# Tuning the transverse strain of NiPtGe2 (Pmc2_1) by strain along [010] under uniaxial stress

Goal: find the strain along [010] under uniaxial stress at which NiPtGe2 (Pmc2_1) has a transverse strain of 0.631 %, within 0.090 %. We use PBEsol calculations in GPAW. The data set covers -2.4, -1.2, +1.2 and +2.4 % and no other settings.

At -2.4 %, the first run gives 0.827 %. The last value was too high. It is known that a crystal that is stretched in one direction usually shrinks across it. The next run therefore uses +1.2 %, and the result is -0.379 %. The target lies between the results at -2.4 % and +1.2 %. So the next run is at -1.2 %, between them. It gives 0.401 %. There is no setting within the tolerance. The target, 0.631 %, lies between the results for -2.4 % and -1.2 %. No other setting falls between these two. Of the two, -2.4 % is closer, with 0.827 %. A linear estimate for the target is about -1.8 %.

All runs from this search are listed below in the order they were made.

| strain (%) | transverse strain (%) |
|---|---|
| -2.4 | 0.827 |
| 1.2 | -0.379 |
| -1.2 | 0.401 |